Which strain along [11-20] under uniaxial stress gives GdCu5 (P6/mmm) the wanted density

Runs with SevenNet-0 in SevenNet 0.13.0 were used to locate the strain along [11-20] under uniaxial stress at which the density of GdCu5 (P6/mmm) equals 8.659 g/cm³ to within 0.004 g/cm³. Runs are restricted to the following settings: -1, 0, +1 and +2 %.

The first run is at 0 % and gives 8.689 g/cm³.

So far the value is too high. The next setting follows from the fact that stretching a crystal usually lowers its density, which points to +1 %. Its result is 8.660 g/cm³.

That meets the target of 8.659 g/cm³: at +1 % the value is 8.660 g/cm³, after two runs in total.